At which shear strain between [100] and [001] does Fe7Co5Ni2 (Cmmm) have a mean nearest-neighbour distance of 2.4071 Å, to within 0.0030 Å? Calculations with PET-OMat-S in UPET are used to answer this. At present, the calculations can be carried out at 0, +2.25, +4.5 and +6.75 % only.

A first run at 0 % comes out at 2.4408 Å.

Starting from an end setting gave a result that is too high. The search therefore proceeds in the one direction left open, to +4.5 %, where the result is 2.4088 Å. Being within the tolerance, this result concludes the search.